The task is to set the strain along [1-100] under uniaxial stress so that the transverse strain of Si3N4 (P6_3/m) is -0.35 %, give or take 0.07 %. We use PBEsol calculations in VASP. Only the following settings are possible for the runs: -2.4, -1.2, +1.2 and +2.4 %.

We start at -2.4 %. The result is 0.68 %. The value so far is too high. We know that a crystal that is stretched in one direction usually shrinks across it. So the next run used +1.2 %. It gave -0.33 %. This is within the tolerance of the target, so the search ends.